Identifying a crystal with a given density among crystals that contain zinc

Which of 12 crystals that contain zinc has a density of 5.5 g/cm³, within 0.1 g/cm³? The density is calculated for one candidate at a time with r2SCAN in VASP 6.6.1. For all candidates, the mean atomic mass is known in advance, as given in the following table.

```
candidate             structure  mean atomic mass (u)
Mg2ZnCdS4                    Cm                 44.33
TiZnO3         cubic perovskite                 32.25
ZnAgH2                   P4/mmm                 43.82
ZnCdC2O6                    R-3                 29.78
Mg3ZnO4                    Pmmm                 25.29
ZnSnAs2                   P-4m2                 83.48
Zn2Ag4Si2S5O3                P1                 51.67
ZnCdSe2                  Pmc2_1                 83.93
Zn2P3C2N                     Cc                 32.71
ZnSnN2                     Ima2                 53.03
ZnGeTe2                  P4/mmm                 98.30
MgZn                       Amm2                 44.84
```

Among crystals that contain zinc, a higher mean atomic mass has mostly gone together with a higher density in earlier results, and the choice of candidates is guided by this. The search begins with Mg3ZnO4. Its density is 4.5 g/cm³. The value falls short of the target, so we turn to a higher mean atomic mass and calculate MgZn (44.84 u), which yields 4.2 g/cm³. The calculation for MgZn does not follow the rule of thumb, since the result moves away from the target. Other factors besides the mean atomic mass matter, so we continue. Since the result is too low, the next candidate should have a higher mean atomic mass. We choose ZnSnAs2, with 83.48 u, and obtain 5.5 g/cm³. The search thus ends with this crystal, which meets the target within the tolerance.